**Finding the biaxial strain in its plane that gives ZrSeS (single layer) a chosen film height**

Here we look for the biaxial strain in its plane at which the film height of ZrSeS (single layer) equals 2.995 Å, within 0.006 Å, based on PBEsol calculations in VASP. Runs are available only at the following settings: -1.6, -0.8, 0, +0.8 and +1.6 %.

Starting at 0 %, the calculation gives 3.026 Å. That is too high. One run does not show which way to go, so a second run follows at -0.8 %. It gives 3.053 Å. A linear estimate from the last two runs points to about +0.92 %. The run is made at +0.8 %, the nearest available setting, and yields 2.998 Å. That is within the tolerance of the target, so the search ends after three runs in total.